# Tuning the lattice parameter c of NbRuN2 (P3m1) by pressure

We looked for the pressure at which the lattice parameter c of NbRuN2 (P3m1) comes to 5.0500 Å, allowing a tolerance of 0.0100 Å. Each run used PET-OMAD-S in UPET. Calculations are available only at the following settings: 0, 3, 6 and 9 GPa.

The first run, at 0 GPa, gives 5.2485 Å. The value so far is too high. Since pressure usually shortens the lattice parameters, the next setting to try is 3 GPa, which gives 5.1877 Å. A straight line through the last two runs reaches the target at about 9.8 GPa. The nearest available setting is 9 GPa, which gives 5.0569 Å. The search is finished: the result lies within the tolerance, reached in three runs.